Adjusting biaxial strain in the (0001) plane to reach a target band gap for MgZnO2 (R-3m)

Using Quantum ESPRESSO with revPBE, we determined which biaxial strain in the (0001) plane brings the band gap of MgZnO2 (R-3m) to 2.774 eV, allowing a deviation of 0.009 eV. The structures employed here were taken from earlier relaxations performed with PBEsol. Runs are available at 0, +0.8, +1.6 and +2.4 % and at no other settings.

The initial setting of +1.6 % results in 2.661 eV. The value falls short of the target. To establish the direction of change, we ran a second calculation at +2.4 %, which yields 2.585 eV.

This moves away from the target. Going in the opposite direction to +0.8 % yields 2.720 eV. A straight line through the last two runs reaches the target at about +0.16 %. The nearest available setting is 0 %, which gives 2.775 eV. This lies within the tolerance, and the search ends here.